## Searching among crystals of space group P-6m2 for a target elastic constant C33

The task is to find which of 10 crystals of space group P-6m2 has an elastic constant C33 of 268.93 GPa, within 9.00 GPa. The elastic constant C33 is calculated one candidate at a time with SevenNet-0+D3(BJ) in SevenNet.

Earlier calculations give the mean nearest-neighbour distance for every candidate, listed here:

```
candidate,mean nearest-neighbour distance (Å)
AlGaIn2Se6,2.567
Al2GaInO6,1.980
Sc2GaInO6,2.044
Al2SeS,2.374
GaTlBi2O6,2.135
Ga2TeSe,2.501
AlGaBi2O6,2.004
GaInTe2,2.689
AlGaIn2S6,2.431
AlGaIn2O6,1.973
```

The choice is guided by earlier results for crystals of space group P-6m2: in those, a larger mean nearest-neighbour distance mostly came with a lower elastic constant C33.

I started with Sc2GaInO6, which gives 220.74 GPa.

Too low, so the next choice is a crystal whose mean nearest-neighbour distance is smaller. That is AlGaIn2O6, at 1.973 Å, and it comes out at 276.80 GPa.

This is close enough to the target of 268.93 GPa, so the search ends here, after two runs.